**Finding the pressure at which LiBr (rock salt) reaches a given density**

The question is at which pressure the density of LiBr (rock salt) reaches 4.34 g/cm³, within 0.06 g/cm³. I answered it with PBE calculations in Quantum ESPRESSO. Settings other than 0, 5, 10 and 15 GPa cannot be run.

Run one, at 0 GPa: 3.45 g/cm³. The value so far is too low. Since pressure raises the density, the next run was 5 GPa, which gave 3.98 g/cm³. A straight line through the last two runs reaches the target at about 8.4 GPa. The nearest available setting is 10 GPa, which gives 4.35 g/cm³. This lies within the tolerance of the target, which ends the search.